Which of 12 crystals of two elements has a minimum direct gap of 3.1 eV, within 0.2 eV? We calculate the minimum direct gap one candidate at a time with r2SCAN+D4 in VASP 6.6.1. Earlier work has given us the mean nearest-neighbour distance for all candidates, shown in the following table.

| candidate | mean nearest-neighbour distance (Å) |
|---|---|
| CdSe (wurtzite) | 2.65 |
| BP (zinc blende) | 1.96 |
| AlAs (zinc blende) | 2.45 |
| AlP (zinc blende) | 2.36 |
| MgTe (zinc blende) | 2.79 |
| Li2Se (antifluorite) | 2.58 |
| InAs (wurtzite) | 2.63 |
| BeI2 (Ibam) | 2.42 |
| SiO2 (P6_222) | 1.61 |
| MgTe (R-3m) | 2.78 |
| Mg2C (antifluorite) | 2.34 |
| MgCl2 (P-4m2) | 2.34 |

Earlier results give us a hint for crystals of two elements. Those whose mean nearest-neighbour distance is larger mostly have a minimum direct gap that is smaller, so we pick candidates with that in mind. For SiO2, the first candidate, we obtain 6.5 eV. With the result above the target, the next choice is MgCl2, which has a larger mean nearest-neighbour distance of 2.34 Å. Its result is 5.8 eV. We need to come down, so we try a larger mean nearest-neighbour distance: MgTe (zinc blende) at 2.79 Å, which gives 3.2 eV. That meets the target of 3.1 eV, and this crystal is the one we were after.